The aim is the pressure at which the density of LuNbO4 (P-4m2) comes to 8.176 g/cm³, within 0.020 g/cm³. The runs use r2SCAN in VASP 6.6.1. Calculations are available only at 0, 2.5, 5, 7.5 and 10 GPa.

Starting at 7.5 GPa, the value is 8.498 g/cm³.

It is known that pressure raises the density. The value so far is too high, so the search continues with 5 GPa, which yields 8.400 g/cm³.

The linear estimate from the last two runs is about -0.7 GPa. The closest setting available is 0 GPa, which gives 8.190 g/cm³.

The value falls within the tolerance, and no further runs are needed.